This section determines, by MACE-MPA-0 calculations in MACE 0.3.16, the thickness of a film with (100) faces that brings the mean nearest-neighbour distance of FeSe2 (Pnnm) to 2.302 Å with a tolerance of 0.003 Å. Runs may be carried out at 7.1, 11.8, 16.5 and 21.2 Å, and at no other settings.

At 21.2 Å, the starting point, the result is 2.323 Å. The first run was made at one end of the range of settings, and its value came out too high. Only settings on one side of it therefore remain, so 16.5 Å was run next, giving 2.315 Å. The change was in the right direction but too small. A run further along, at 7.1 Å, gives 2.271 Å. With the results at 7.1 Å and 16.5 Å on either side of the target, 11.8 Å is chosen as a point in between, giving 2.302 Å. This is within tolerance of the target, so the search ends here.